## The elastic constant C33 of crystals of space group P4mm: a targeted screening

The task is to find, among 9 crystals of space group P4mm, a crystal with an elastic constant C33 of 364.8 GPa to within 10.0 GPa. Each candidate is calculated in turn with PET-MAD-S 1.6 in UPET. Values of the volume per atom from earlier calculations are available for all candidates and appear in the table that follows.

| candidate | volume per atom (Å³) |
|---|---|
| PtRhMo2 | 15.0 |
| Mo2Si3Ge | 13.7 |
| CsTlBrF | 36.2 |
| TiAlIrRu | 14.1 |
| Ti2Al10W3Mo | 15.2 |
| Li2PbBiP | 24.7 |
| NaSr2SiBr | 42.9 |
| TaWSi2Ge2 | 14.6 |
| Cu2PtRh | 13.1 |

Among crystals of space group P4mm, a larger volume per atom has mostly gone with a lower elastic constant C33 in earlier results, which helped direct the search.

The first candidate is CsTlBrF, whose elastic constant C33 comes out as 27.3 GPa.

The value falls short of the target, so the next candidate has a smaller volume per atom. This is TaWSi2Ge2, with 14.6 Å³, and it gives 400.7 GPa.

Following a linear estimate of about 16.7 Å³ for the volume per atom, we choose Ti2Al10W3Mo, the closest remaining candidate at 15.2 Å³, and obtain 253.5 GPa.

This is too low, so a crystal with a smaller volume per atom comes next: PtRhMo2, whose volume per atom is 15.0 Å³. It gives 379.9 GPa.

After four runs, no untried candidate remains with a volume per atom between 15.0 Å³ and 15.2 Å³, which is the interval where the results and the guiding rule place the wanted crystal. Of the crystals computed, PtRhMo2 came closest, with 379.9 GPa.